At which strain along [110] under uniaxial stress does the density of NaLaHfSnO6 (I-4) come to 7.096 g/cm³, within 0.006 g/cm³? Calculations with PBEsol in VASP answer this. The data set covers -1.6, -0.8, 0, +0.8 and +1.6 % and no intermediate settings.

The search opens with a run at -0.8 %, which gives 7.139 g/cm³.

The value so far is too high. Since stretching a crystal usually lowers its density, the next run uses +0.8 %, which gives 7.075 g/cm³.

The last two runs, joined by a straight line, point to about +0.28 %. The nearest setting available is 0 %, and it gives 7.107 g/cm³.

Between 0 % and +0.8 %, two neighbouring settings, the results bracket 7.096 g/cm³, but neither is within the tolerance. 0 % is the nearer of the pair and gives 7.107 g/cm³. Drawing a straight line between the two results suggests that the target would be reached at about +0.28 %.